Goal: the strain along [11-20] under uniaxial stress where BP (wurtzite)'s transverse strain comes to -0.324 %, within 0.060 %. Calculations are done with MACE-MPA-0 in MACE. Runs are possible only at -3, -1.5, +1.5 and +3 %.

At -1.5 %, the first run gives 0.302 %. The current value is too high. Physics tells us that a crystal that is stretched in one direction usually shrinks across it. This points to +3 %, which gives -0.572 %. From the last two runs, a straight line puts the target at about +1.7 %. The nearest setting is +1.5 %. There we get -0.298 %. This is within the tolerance. The search ends.